**The volume per atom of Ti (hcp) as the biaxial strain in the (0001) plane is varied**

Using VASP and revTPSS, we look for the biaxial strain in the (0001) plane at which the calculated volume per atom of Ti (hcp) equals 17.263 Å³, allowing a deviation of 0.020 Å³. Keep in mind that runs are available only at 0, +0.8, +1.6 and +2.4 %, so the answer has to be one of these values.

A first run at +0.8 % gives a value of 17.100 Å³. Since the value is too low and stretching a crystal usually gives it more volume, there is no need to test settings on the other side. The next run, at +1.6 %, produces 17.267 Å³. This result is within the tolerance, which completes the search. An interpolation between the runs places the exact value of 17.263 Å³ at about +1.581 %.